For HfSiC2 (P3m1), I searched for the strain along [1-100] under uniaxial stress that gives a minimum direct gap of 1.35 eV within 0.01 eV, using r2SCAN in Quantum ESPRESSO 7.5. All calculations use structures relaxed previously with PBEsol. The setting can only take the values -2.4, -1.6, -0.8 and 0 %.

I began at -0.8 % and got 1.43 eV.

That is too high, and one run does not show which direction helps, so I ran -1.6 % as well: 1.35 eV. That is within the tolerance of the target, so the search stops here after two runs.